## HfSiO4 (Ima2): band gap as controlled by strain along [100] under uniaxial stress

Target: a band gap of 6.085 eV ± 0.006 eV for HfSiO4 (Ima2). The setting varied is strain along [100] under uniaxial stress, and each run is an HSE06@PBE calculation in GPAW. Geometry relaxation was done separately with PBE, and the resulting structures were used as they stood. The available settings are limited to -1, -0.5, 0, +0.5 and +1 %.

At 0 %, the starting point, the result is 6.114 eV. As the result exceeds the target and one run cannot indicate the way to go, a further calculation is done at -1 %, with a result of 6.053 eV. From a linear estimate the target should lie at roughly -0.48 %. The run is made at -0.5 %, the closest available setting, and returns 6.085 eV. The result falls within the tolerance, which completes the search.